Search over biaxial strain in the (0001) plane for a wanted mean nearest-neighbour distance of MgZnO2 (P3m1)

It was to be found at which biaxial strain in the (0001) plane the mean nearest-neighbour distance of MgZnO2 (P3m1) comes to 1.9998 Å, within 0.0008 Å. For this, calculations were run with PBE in VASP 6.6.1. The answer has to be looked for among -1, -0.5, 0, +0.5 and +1 %, since runs are possible at these settings only.

At 0 %, the first run gave 1.9960 Å. The run so far gave a value that is too low, and stretching a crystal usually moves its atoms apart. This points towards +0.5 %, which was run next and gave 2.0001 Å.

The target of 1.9998 Å is met within the tolerance, so no further runs were needed. An interpolation between the runs places exactly 1.9998 Å at about +0.463 %.